A target density of states near the Fermi level among crystals that contain tungsten

Which of these 12 crystals that contain tungsten has a density of states near the Fermi level of 0.41 states/eV per atom, within 0.03 states/eV per atom? We find out by calculating one candidate after another with optB86b-vdW in VASP. The crystal structures were relaxed beforehand with r2SCAN, a different method from the one used here.

The mean atomic mass of every candidate is already known:

```
candidate  structure  mean atomic mass (u)
RuW             Imma                   142
TaVWN3          Amm2                    76
HfTiWC         P-6m2                   106
NbW2CN2           Cm                    83
TaNbWC3         P3m1                    82
TaW2CN2           Cm                    98
Pd2W          I4/mmm                   132
HfAlWC         P-6m2                   100
WSiN2           P3m1                    60
Nb5Co4W       P4/mmm                    88
AlWN2           P3m1                    60
TaWN2           P3m1                    98
```

Earlier results for crystals that contain tungsten show that those with a higher mean atomic mass mostly have a higher density of states near the Fermi level. That guides the choice here.

HfAlWC first. Its density of states near the Fermi level is 0.55 states/eV per atom. Too high, so we go to a lower mean atomic mass: Nb5Co4W (88 u), which gives 1.13 states/eV per atom. The rule of thumb fails for Nb5Co4W: its result moves away from the target. The mean atomic mass is not the whole story, and we keep going. Since that is too high, we pick a crystal with a lower mean atomic mass, namely WSiN2 at 60 u. It gives 0.09 states/eV per atom. A linear estimate puts the required mean atomic mass at about 69 u. Among the remaining crystals TaVWN3, at 76 u, is nearest. Its result is 0.42 states/eV per atom. TaVWN3: 0.42 states/eV per atom, on target. In total, four runs.